A target density of states near the Fermi level among crystals that contain ruthenium

The task is to find, among 9 crystals that contain ruthenium, a crystal with a density of states near the Fermi level of 0.857 states/eV per atom, to within 0.030 states/eV per atom. Each candidate is calculated separately with PBE in VASP. The geometries used here come from earlier relaxations with PBEsol.

Below, the candidates are listed with their known mean atomic mass.

```
candidate  structure  mean atomic mass (u)
Al4CuRu       P4/mmm                    45
Ru4N3         I4/mmm                    64
FeRuSi4         R-3m                    45
BaCaRuO4        I4mm                    49
ZrRuN         P4/nmm                    69
Ba2RuSnO6     P4/mmm                    59
Ni3IrRu4        Fmm2                    97
Ba2RuO4       I4/mmm                    63
CoRu       CsCl type                    80
```

For crystals that contain ruthenium, earlier results link a higher mean atomic mass to a higher density of states near the Fermi level in most cases. The choice of candidates follows this rule. For BaCaRuO4, the first candidate, the calculation gives 0.520 states/eV per atom. The value is too low. Ba2RuO4, with a higher mean atomic mass of 63 u, comes next and gives 0.572 states/eV per atom. This is too low, so the next candidate has a higher mean atomic mass: ZrRuN, with 69 u. It gives 0.850 states/eV per atom. The search ends with this crystal, which meets the target after three runs.